Which biaxial strain in the (001) plane gives WMoO6 (P4/n) a density of 5.38 g/cm³? A deviation of up to 0.01 g/cm³ is accepted. The density is calculated with PBE in VASP. Only 0, +0.5, +1 and +1.5 % are open to calculation.

At 0 %, the result is 5.49 g/cm³.

So far the result is too high. We know that stretching a crystal usually lowers its density. That points to +1 %, which gives 5.40 g/cm³.

The value is still short of the target, though moving the right way. The next run, at +1.5 %, gives 5.37 g/cm³.

This meets the target, 5.38 g/cm³, within the tolerance. The search took three runs.

An interpolation between runs puts exactly 5.38 g/cm³ at about +1.333 %.